### Finding the strain along [100] under uniaxial stress at which BaSrBi6 (P4/mmm) reaches a target mean nearest-neighbour distance

At what strain along [100] under uniaxial stress is the mean nearest-neighbour distance of BaSrBi6 (P4/mmm) equal to 3.5147 Å, within 0.0010 Å? We answer with PBEsol runs in VASP. We may compute the crystal at -3, -2, -1 and 0 % and at no other setting.

Run 1, at 0 %, gives 3.5343 Å. So far the result is too high, and stretching a crystal usually moves its atoms apart. This points to -1 %, which gives 3.5245 Å. The last two runs, joined by a straight line, meet the target at about -2.0 %. At -2 %, the nearest setting, the result is 3.5147 Å. This is within the tolerance, and the search stops here, after three runs.